Using PET-OMat-S in UPET, we calculate the shear modulus of 10 crystals of space group P-3m1 one at a time until one reaches 110.12 GPa, within 5.00 GPa. Earlier calculations provide the mean nearest-neighbour distance for all of the candidates, summarised in the table that follows.

| candidate | mean nearest-neighbour distance (Å) |
|---|---|
| Mn3Ga2Co6Sb | 2.463 |
| CaMg2As2 | 2.751 |
| Al2Co | 2.459 |
| Ti2NbVCr2N6 | 2.088 |
| Zr2HfCN2 | 2.274 |
| TiAlWC | 2.286 |
| CoAgSn2 | 2.647 |
| Sc5TiN6 | 2.218 |
| Fe2TeSe | 2.540 |
| NbAl2Ru3 | 2.628 |

Among crystals of space group P-3m1, a larger mean nearest-neighbour distance has mostly gone together with a lower shear modulus in earlier results, and the search makes use of this.

Starting with Mn3Ga2Co6Sb, we obtain a shear modulus of 92.02 GPa.

This is too low, so a crystal with a smaller mean nearest-neighbour distance is chosen next: Al2Co, with a mean nearest-neighbour distance of 2.459 Å. It gives 51.42 GPa.

The value for Al2Co went away from the target rather than toward it. Clearly the mean nearest-neighbour distance is not the whole story, and the search continues. Since the value is too low, we move to a crystal with a smaller mean nearest-neighbour distance, namely Sc5TiN6 at 2.218 Å. Its result is 157.76 GPa.

Fitting a straight line to the last two results places the target at a mean nearest-neighbour distance of about 2.326 Å. Among those left, TiAlWC with 2.286 Å comes closest, and the calculation returns 108.93 GPa.

The value for TiAlWC, 108.93 GPa, lies close enough to 110.12 GPa, which concludes the search after four runs.